Crystals that contain gallium: search for a given band gap

Goal: find among 14 crystals that contain gallium a crystal whose band gap is 0.306 eV, within 0.040 eV. Each candidate was calculated separately with LDA in GPAW. We did not relax the structures again. They had been relaxed earlier with r2SCAN. We used the known mean atomic mass of the candidates, listed here.

| candidate | mean atomic mass (u) |
|---|---|
| LiGa2Ir (Heusler) | 84.7 |
| GaSb (P4/mmm) | 95.7 |
| SrGa2Te4 (Cccm) | 105.4 |
| Ga8As5P3 (P2) | 64.1 |
| AlGa4As3P2 (Cm) | 59.3 |
| Y3Sc2Ga3N8 (Cm) | 42.4 |
| Al2GaP2N (Imm2) | 33.3 |
| Ga2In2Sb3P (Amm2) | 95.7 |
| Ga4In2AsP5 (Cm) | 61.5 |
| Ga2TlCuTe4 (I-42m) | 114.7 |
| GaCd (Pnma) | 91.1 |
| Sc2GaInSe6 (R3) | 74.8 |
| GaIn3P4 (Cm) | 67.3 |
| CaGa2Te4 (Cccm) | 98.6 |

The choice followed earlier results for crystals that contain gallium, in which a higher mean atomic mass was mostly accompanied by a smaller band gap. The first candidate was Al2GaP2N, and its band gap came out as 0.783 eV. The value was above the target. We moved to a higher mean atomic mass and took AlGa4As3P2 (59.3 u), which gave 1.056 eV. The result for AlGa4As3P2 moved away from the target, against the rule of thumb, so the mean atomic mass was not all that counted. The search went on. Since the result was too high, we chose CaGa2Te4, with a higher mean atomic mass (98.6 u). Its result was 0.280 eV. This was the crystal we were looking for, so the search ended after three runs.